# Finding the thickness of a film with (100) faces at which BaMgSi (P4/nmm) reaches a set mean nearest-neighbour distance

At which thickness of a film with (100) faces does the mean nearest-neighbour distance of BaMgSi (P4/nmm) reach 2.939 Å, within 0.005 Å? We answer this with r2SCAN calculations in VASP. Only the settings 4.6, 6.9, 9.2 and 11.5 Å are available, so the search is limited to these values.

At 9.2 Å, the first result is 2.912 Å.

That is too low. One run does not show which way to go, so a second run follows at 4.6 Å. It gives 2.842 Å.

The last step made things worse, so the next setting, 11.5 Å, lies on the other side. It gives 2.938 Å.

This meets the target of 2.939 Å within the tolerance. The search is complete.